We search 13 crystals of space group P6/mmm for one with a volume per atom of 15.861 Å³, within 0.400 Å³. Each candidate is calculated separately with r2SCAN in VASP 6.6.1.

The table lists the known mean atomic mass of every candidate.

| candidate | mean atomic mass (u) |
|---|---|
| RhPb | 155.1 |
| AlP2 | 29.6 |
| LaGa2Pt3 | 143.9 |
| ScAl2 | 33.0 |
| InSb2 | 119.4 |
| MgCo6Sn6 | 83.9 |
| LaAg2 | 118.2 |
| LaSi2 | 65.0 |
| LaCu2 | 88.7 |
| LaNi5 | 72.1 |
| KAs4ClO6 | 39.2 |
| VCo6Ge6 | 64.6 |
| LaAu2 | 177.6 |

For crystals of space group P6/mmm, those with a higher mean atomic mass mostly have a larger volume per atom. We use this to choose the next candidate.

We calculate LaNi5 first and get 13.980 Å³.

The value is below the target. We move to a higher mean atomic mass and try LaCu2 (88.7 u), which gives 20.623 Å³.

A straight line through the last two results puts the target at a mean atomic mass of about 76.8 u. Of the remaining crystals, MgCo6Sn6 comes nearest (83.9 u). It gives 15.798 Å³.

That matches 15.861 Å³. The search ends after three runs.